### PbO2 (rutile): setting the density with the share of Pb replaced by Sn

Using PET-OMAD-S in UPET, we look for the share of Pb replaced by Sn that brings the density of PbO2 (rutile) to 7.5 g/cm³, with a tolerance of 0.1 g/cm³. The available settings are limited to 0, 25, 75 and 100 %.

Our first try is at 100 %, which gives 6.8 g/cm³.

The value from the first run, made at one end of the range of settings, is too low. The remaining candidates all lie on one side of it. Taking 25 % next, we get 8.7 g/cm³.

A straight line through the last two runs reaches the target at about 72 %. The nearest setting available is 75 %, which gives 7.5 g/cm³.

This lies within the tolerance around the target of 7.5 g/cm³, and the search stops after three runs.